Aim: find the share of Cl replaced by Br at which NbCl4 (C2/m) has a volume per atom of 27.531 Å³, within 0.200 Å³. The runs use PET-MAD-S 1.6+D3(BJ) in UPET 0.3.1. Runs can only be done at 0, 37.5, 62.5, 87.5 and 100 %. Nothing in between is available.

We begin at 100 %, which gives 28.931 Å³.

As the opening run used the end-most setting and the result was too high, the search can only go one way from here. 87.5 % gave 28.512 Å³.

The last two runs, joined by a straight line, point to roughly 58 %. Running at 62.5 %, the nearest available, gives 27.459 Å³.

Inside the tolerance, so no further runs are needed. Three runs in all.